For 12 crystals of four elements, PET-OMAD-S calculations in UPET 0.3.1 determine the mean nearest-neighbour distance one crystal at a time until one matches 2.9537 Å within 0.0500 Å. Each candidate comes with a known mean atomic mass, listed below.

| candidate | structure | mean atomic mass (u) |
|---|---|---|
| KLi3H8N4 | I-4 | 7.75 |
| Ni2Ir3RuSi3 | P3m1 | 97.71 |
| CsCuICl | P4/mmm | 89.70 |
| Si2SnPbO8 | Cmmm | 42.51 |
| Y3Mg3Ag2Hg | Amm2 | 84.00 |
| TiSi2GeO8 | P-1 | 25.39 |
| Ni3Pd2PtSi3 | Amm2 | 74.25 |
| AlGa4As3P2 | R3m | 59.26 |
| YNbV5Sn6 | Cmm2 | 88.37 |
| HfSi2GeO8 | Pm | 36.27 |
| ZrHfSi2O8 | I-4m2 | 37.82 |
| Li2ScNbS4 | P2/m | 35.00 |

The search draws on a trend from earlier results: crystals of four elements with a higher mean atomic mass mostly have a larger mean nearest-neighbour distance. The search begins with Li2ScNbS4, which gives 2.5238 Å. Since the value is too low, we move to a higher mean atomic mass and calculate AlGa4As3P2 (59.26 u), which yields 2.3996 Å. The rule of thumb fails for AlGa4As3P2, whose result moves away from the target. Other factors besides the mean atomic mass matter. To raise the value, the next candidate is CsCuICl, with a higher mean atomic mass of 89.70 u. It gives 2.9293 Å. The result falls within the tolerance of the target, so this crystal is the one sought, found after three runs.